### Screening crystals that contain tin for a given band gap

Among 12 crystals that contain tin, we look for one whose band gap is 2.842 eV, to within 0.100 eV. Each candidate is calculated separately with r2SCAN, using the unnamed plane-wave code. The following table gives the formation energy for each candidate, as obtained in earlier calculations.

```
candidate     structure  formation energy (eV/atom)
Ni2AuSn           Pm-3m                       −0.01
NiAuPd4Sn2         Pmmm                       −0.33
Sr4SnPbO8          C2/m                       −2.43
Th2Sn3Bi3          R-3m                       −0.38
Ba3Ti2SnO9         Cmmm                       −3.09
PdPtSn2           P-3m1                       −0.56
ThSn3        Cu3Au type                       −0.42
Sn2Te5             C2/m                       −0.10
Ge3Sn3N8             R3                        0.13
Lu4GeSnTe2          I-4                       −0.64
Sn2Pb2Te3Se        Pmmm                       −0.41
Sr2HfSnO6          C2/m                       −3.08
```

To choose among the candidates, we use a trend seen in earlier results for crystals that contain tin: those with a higher formation energy mostly show a smaller band gap. The first candidate is NiAuPd4Sn2, and its band gap comes out as 0.000 eV. The result is below the target. We therefore choose a candidate with a lower formation energy, namely Sr4SnPbO8 at −2.43 eV/atom, and obtain 2.581 eV. We are below the target, and a crystal with a lower formation energy comes next: Sr2HfSnO6, at −3.08 eV/atom. Its result is 4.936 eV. So the search ends without a match. Taking the results so far together with the rule that guided the search, the crystal we want should have a formation energy between −3.08 eV/atom and −2.43 eV/atom, yet none of the candidates we have not tried falls in that range. The closest we came was Sr4SnPbO8, at 2.581 eV.